For La2NiSnO6 (P4/mmm), the question is at which pressure the maximum atomic spin moment reaches 0.55 μB, within 0.01 μB. Calculations with PBEsol in VASP 6.6.1 answer it one run at a time. The calculations can only be carried out at a fixed set of settings, namely 0, 3, 6, 9 and 12 GPa.

We begin at 6 GPa, which gives 0.51 μB. The value is below the target, but from one run we cannot yet tell which way the setting should change. A second run at 9 GPa gives 0.47 μB. The last two points, joined by a straight line, suggest about 3.0 GPa. So the next run is at 3 GPa, the nearest setting, with a result of 0.53 μB. Following a straight line through the latest two runs leads to roughly 1.0 GPa. At 0 GPa, the closest setting, the value is 0.55 μB. The value now falls within the accepted range around the target, so the search is complete after four runs.